## Selecting from films that contain nitrogen by minimum direct gap

Target: a minimum direct gap of 0.6 eV, within 0.1 eV, among 11 films that contain nitrogen. Candidates are run one by one with PBEsol in the unnamed plane-wave code. Candidates and their mean nearest-neighbour distance, known from earlier calculations:

<table>
<tr><th>candidate</th><th>crystal structure</th><th>film</th><th>mean nearest-neighbour distance (Å)</th></tr>
<tr><td>Ga4BN5(10-10)</td><td>–</td><td>14 Å, B at the surface</td><td>1.8112</td></tr>
<tr><td>ScInN2(010)</td><td>Cm</td><td>7.1 Å</td><td>2.0524</td></tr>
<tr><td>Ca2NCl(11-20)</td><td>R-3m</td><td>9.0 Å</td><td>2.4192</td></tr>
<tr><td>Al3GaP2N2(11-20)</td><td>P3m1</td><td>5.2 Å</td><td>2.0315</td></tr>
<tr><td>In2PN(110)</td><td>Pmc2_1</td><td>13.3 Å</td><td>2.2229</td></tr>
<tr><td>AlGa4P2N3(11-20)</td><td>R3m</td><td>5.1 Å</td><td>2.0091</td></tr>
<tr><td>LiGe2N3(110)</td><td>Cmc2_1</td><td>14.3 Å</td><td>1.8467</td></tr>
<tr><td>Al3InN4(11-20)</td><td>P3m1</td><td>6.4 Å</td><td>1.8603</td></tr>
<tr><td>Li2SnN2(11-20)</td><td>P-3m1</td><td>4.9 Å</td><td>2.0661</td></tr>
<tr><td>SrTaNO2(010)</td><td>Pmc2_1</td><td>5.7 Å</td><td>2.0032</td></tr>
<tr><td>NaPN2(110)</td><td>I-42d</td><td>10.5 Å</td><td>1.8040</td></tr>
</table>

Guide for films that contain nitrogen, from earlier results: a larger mean nearest-neighbour distance mostly comes with a smaller minimum direct gap.

ScInN2(010) is run first and yields 1.3 eV. Too high. Next comes Li2SnN2(11-20), with a larger mean nearest-neighbour distance of 2.0661 Å, giving 0.5 eV. This is the crystal the search was for, and no further candidate is checked.